## Search of crystals of space group R-3m for a target band gap

This memo records a search among 11 crystals of space group R-3m for a band gap of 0.8 eV within 0.2 eV, calculating one candidate at a time with PBE+U in VASP.

For each candidate, mean nearest-neighbour distance is already available from earlier calculations:

| candidate | mean nearest-neighbour distance (Å) |
|---|---|
| CoNiO2 | 2.1112 |
| V2O5 | 1.6877 |
| NaScO2 | 2.2248 |
| CoPtO2 | 1.9367 |
| CoAgO2 | 1.9776 |
| NaLaO2 | 2.4991 |
| MnCoO2 | 2.1763 |
| NaYO2 | 2.3608 |
| ZnGeN2 | 2.0960 |
| NaCrO2 | 2.1357 |
| NaLuO2 | 2.3264 |

Earlier results for crystals of space group R-3m show that a larger mean nearest-neighbour distance mostly goes with a larger band gap. This guides the choice among crystals of space group R-3m.

1. The first candidate is NaLaO2, with a band gap of 3.9 eV.
2. Since the value exceeds the target, ZnGeN2 is chosen next for its smaller mean nearest-neighbour distance of 2.0960 Å. Result: 0.8 eV.

This crystal meets the target of 0.8 eV within tolerance. The search ends after two runs.